The task is to find which of 17 crystals that contain germanium has a mean nearest-neighbour distance of 2.1813 Å, within 0.0400 Å. The mean nearest-neighbour distance is computed with MACE-MPA-0 in MACE, one candidate at a time.

Each candidate's mean atomic mass is known beforehand and appears in the table below.

| candidate | structure | mean atomic mass (u) |
|---|---|---|
| GdCo2SiGe | I4mm | 75.2 |
| ZrNbGe2 | Immm | 82.3 |
| Ca3GeO | Pm-3m | 41.8 |
| Ge3N2O3 | Cmc2_1 | 36.7 |
| Ge4BiSb3Te10 | Pm | 118.9 |
| GeSb | NiAs type | 97.2 |
| InGe2Sb3Se8 | C222 | 89.8 |
| Ta2WSi4Ge | Pmm2 | 91.3 |
| Pt4SiGe3 | R3 | 128.3 |
| Zr2SiGeO8 | Pm | 34.3 |
| SiGe2SnO8 | P3 | 35.0 |
| Co2NiPdSi3Ge | Pm | 55.0 |
| Si5GeSn2 | Pm | 56.3 |
| AlGaGeO5 | Pc | 31.2 |
| Pt4GeSn | P-6m2 | 161.9 |
| Na2Ga2SiGe3O12 | P1 | 31.2 |
| Si5Ge5C2 | Pm | 44.0 |

In earlier results for crystals that contain germanium, candidates with a higher mean atomic mass mostly showed a larger mean nearest-neighbour distance. That trend guides the selection here.

First up is AlGaGeO5, with a calculated mean nearest-neighbour distance of 1.8089 Å. To bring the value up toward the target, we try a higher mean atomic mass. GdCo2SiGe, at 75.2 u, gives 2.4474 Å. According to a straight line through the two most recent results, the target corresponds to a mean atomic mass of about 56.9 u. The candidate closest to this value is Si5GeSn2, with 56.3 u, and it produces 2.4237 Å. That is above the target, so the next candidate should have a lower mean atomic mass: Zr2SiGeO8, whose mean atomic mass is 34.3 u. It gives 1.9213 Å. The last two results, joined by a straight line, indicate a mean atomic mass of about 45.7 u. The next candidate is therefore Si5Ge5C2, whose mean atomic mass of 44.0 u is closest, and the calculation gives 2.1904 Å. This crystal falls within the tolerance of the target, so the search ends with it.